### Reaching a set band gap in AlSb (zinc blende) by changing the biaxial strain in the (001) plane

For AlSb (zinc blende), which biaxial strain in the (001) plane brings the band gap to 1.403 eV, within 0.020 eV? We calculate it with SCAN, using VASP. The available runs are at 0, +1, +2 and +3 % only.

The first run, at +1 %, gives 1.256 eV. This is below the target, and one run is not enough to know which way to move. At 0 % the result is 1.391 eV. That lands within the tolerance around the target 1.403 eV, and we stop.